The density of In4As3P (Pmm2) should come to 5.137 g/cm³, within 0.010 g/cm³. The question is which biaxial strain in the (001) plane achieves this, and vdW-DF-cx calculations in SIESTA 5.4.2 settle it. Runs were possible at a fixed set of values, namely -2.4, -1.2, 0, +1.2 and +2.4 %.

A first run at 0 % returns 5.228 g/cm³. A known effect guides the next step: stretching a crystal usually lowers its density. The value so far is too high. So the search moves to +2.4 %. That run gives 5.130 g/cm³. This result is close enough to the target of 5.137 g/cm³. The search is over after two runs.